**Sn8Te2Se3S3 (Pm): strain along [100] under uniaxial stress required for a specified minimum direct gap**

This search looks for the strain along [100] under uniaxial stress that brings the minimum direct gap of Sn8Te2Se3S3 (Pm) to 0.487 eV, to within 0.010 eV, using rev-vdW-DF2 calculations in VASP. Only the settings -3, -1.5, 0, +1.5 and +3 % are supported for runs.

The first run, at 0 %, gives 0.516 eV. This is too high, and one run does not show which way to go. A second run at +3 % gives 0.634 eV.

The direction was wrong. A run at -1.5 %, on the opposite side, gives 0.462 eV. Between -1.5 % and 0 % the result passes the target of 0.487 eV, but both values stay outside the tolerance and no further setting is available. The best result is 0.462 eV, at -1.5 %. A straight line through the two results reaches the target at about -0.8 %.